This section searches 9 films with (11-20) faces for an electron affinity of 1.560 eV within 0.090 eV, calculating one candidate after another with HSE06@PBE in GPAW. The geometries were taken from a prior relaxation with PBE.

For each candidate, the band gap is available from earlier calculations. The values are these:

| candidate | crystal structure | film | band gap (eV) |
|---|---|---|---|
| Ca2ClF3(11-20) | R3m | 7.8 Å | 6.505 |
| CdPbTeSe(11-20) | R3m | 6.5 Å | 2.235 |
| GaAlSb2(11-20) | R3m | 8.8 Å | 1.235 |
| NaYO2(11-20) | R-3m | 6.8 Å | 4.035 |
| ZnCdTe2(11-20) | P3m1 | 6.8 Å | 2.580 |
| BeCdHgTe3(11-20) | P3m1 | 4.5 Å | 2.597 |
| CdHgS2(11-20) | P3m1 | 6.3 Å | 2.472 |
| CsRbI2(11-20) | R-3m | 5.4 Å | 4.599 |
| KCaCO3F(11-20) | P-6m2 | 12.9 Å | 5.631 |

Rule from earlier results, limited to films with (11-20) faces: a larger band gap mostly goes with a smaller electron affinity. This rule guides the choice. Run 1: GaAlSb2(11-20), 3.726 eV. Since the value lies above the target, CsRbI2(11-20) is chosen for its larger band gap of 4.599 eV. It yields 1.509 eV. With this result the crystal matches the target of 1.560 eV within the tolerance, and the search stops.